For Ti2CN (R-3m), the biaxial strain in the (0001) plane is sought at which the volume per atom equals 9.871 Å³, within 0.020 Å³. Calculations with GFN1-xTB, carried out in tblite, provide the answer. The available settings are restricted to 0, +1, +2 and +3 %, and no intermediate values can be computed.

The search begins at +1 %, where the value obtained is 9.633 Å³. At this stage the result is too low. It is known that stretching a crystal usually gives it more volume, and the search therefore moves to +3 %, where the value is 9.866 Å³. At +3 % the result, 9.866 Å³, is within the required tolerance. The search is complete after two runs.